Which of the 10 crystals of space group I-4m2 has a band gap of 0.5 eV, give or take 0.1 eV? I checked one candidate at a time with AM05 calculations in Quantum ESPRESSO. For the geometries, I used structures relaxed with PBEsol.

The mean atomic mass was already known for every candidate, as listed below.

\begin{tabular}{lr}
\hline
candidate & mean atomic mass (u) \\
\hline
ZrTi2GeO8 & 32 \\
Zn2HgTe3 & 119 \\
MgZn2S3 & 42 \\
TiGeO4 & 31 \\
Cu2AgPt & 108 \\
CsRbSnI6 & 122 \\
Si2Ge & 43 \\
MgZn2O3 & 34 \\
Cu2AgRu & 84 \\
Ag3Pd3Sb2 & 111 \\
\hline
\end{tabular}

For crystals of space group I-4m2, previous results suggest that the mean atomic mass and the band gap mostly move in opposite directions. Candidates with a higher mean atomic mass should therefore have a smaller band gap, and I chose on that basis.

1. I started with Ag3Pd3Sb2, which gave 0.0 eV.
2. With the result too low, Cu2AgRu came next because of its lower mean atomic mass (84 u). It gave 0.0 eV.
3. To bring the value up, I chose Si2Ge, with a lower mean atomic mass of 43 u, and it gave 0.5 eV.

That matches the target of 0.5 eV, so the search among the crystals ended here after three runs.